The goal is the shear strain between [0001] and [11-20] that brings the mean nearest-neighbour distance of ScAlN2 (R-3m) to 2.0988 Å, within 0.0020 Å. We calculate with PBE in SIESTA 5.4.2. A run is possible at 0, +1.12, +2.25 and +3.38 %, and at no setting in between or beyond.

At +2.25 %, the first calculation yields 2.1110 Å. Too high, but one run leaves the direction unknown. We therefore run at +1.12 %, which yields 2.1218 Å. A straight line through the two latest runs hits the target at roughly +3.5 %. At +3.38 %, the nearest available setting, the result is 2.1002 Å. This value falls within the tolerance of the target, so the search ends here after three runs.